Screening crystals of space group Fmm2 for a given Young's modulus

The aim is to find, among 15 crystals of space group Fmm2, one whose Young's modulus equals 98.28 GPa within 8.00 GPa. Candidates are calculated one at a time with PET-OMat-S, using UPET.

The volume per atom of each candidate is known from earlier calculations and is listed below.

| candidate | volume per atom (Å³) |
|---|---|
| Al4Sb2AsP | 25.86 |
| Fe2Co3Ni2Pt | 11.73 |
| Si3Ge2C3 | 13.45 |
| Li2Cd2Pd3Pt9 | 15.52 |
| Al2Ga5InSb2P6 | 23.60 |
| Al2In2Sb3As | 31.36 |
| Al2Ga2As3P | 22.92 |
| Fe3CoNi | 11.39 |
| Co2Ni2Si7Ge | 13.26 |
| MgZnCd2Se2S2 | 25.58 |
| Cu3W4 | 14.54 |
| Co3NiB2 | 8.66 |
| Zn3CdSe2S2 | 23.27 |
| Ni3W4 | 13.94 |
| Al2Ga2Bi3As | 30.87 |

Earlier results for crystals of space group Fmm2 show that those with a larger volume per atom mostly have a lower Young's modulus. This guides the choice of candidates.

1. Cu3W4 is calculated first and gives a Young's modulus of 167.91 GPa.
2. To lower the result, we select Al2Ga2As3P, with a larger volume per atom of 22.92 Å³. Its value is 102.60 GPa.

The search is thus complete after two runs, with this crystal as the result.